Thickness of a film with (100) faces as a route to a target electron affinity in Rb2SiI5Br (I4mm)

For Rb2SiI5Br (I4mm), we seek the thickness of a film with (100) faces at which the electron affinity comes to 5.005 eV within 0.040 eV, using PBEsol calculations in the unnamed plane-wave code. Calculations are available only at 3.9, 7.9, 11.8 and 15.8 Å, so the answer must be chosen from these settings.

The search begins at 15.8 Å with a value of 5.311 eV. The value from the first run, made at a limiting setting, exceeds the target. The search therefore continues on the only side left, where 11.8 Å gives 5.208 eV. As the previous step helped but did not suffice, the setting is moved on to 7.9 Å. The result is 5.001 eV. The target of 5.005 eV is thereby reached within the tolerance, after three runs in total.